The electronic permittivity of 10 crystals that contain chlorine is calculated one candidate at a time, with PBE+D3(BJ) in VASP 6.6.1, until one comes within 0.1 of 5.2.

For each candidate, the band gap has been determined in earlier calculations:

\begin{tabular}{lr}
\hline
candidate & band gap (eV) \\
\hline
CaZnCl4 (P2/m) & 3.76 \\
BeCl2 (Ibam) & 6.54 \\
BeCl2 (fluorite) & 1.99 \\
ZnCl2 (P4\_2/nmc) & 3.80 \\
TiPbCl6 (R3) & 2.01 \\
MgCl2 (Pmma) & 4.36 \\
In2BrClO2 (Pmm2) & 2.09 \\
ZrHfCl8 (P2) & 3.61 \\
GaSbI3Cl3 (P3) & 1.71 \\
LaTeCl (P6\_3mc) & 2.22 \\
\hline
\end{tabular}

The choice was guided by a trend found in earlier results for crystals that contain chlorine: where the band gap is larger, the electronic permittivity is mostly lower.

The first calculation, for ZrHfCl8, yields an electronic permittivity of 3.3.

The value falls short of the target. The next candidate therefore has a smaller band gap: BeCl2 (fluorite), at 1.99 eV, which gives 4.5.

To raise the result, a candidate with a smaller band gap is selected: GaSbI3Cl3 (1.71 eV), giving 5.2.

This crystal is therefore the one sought.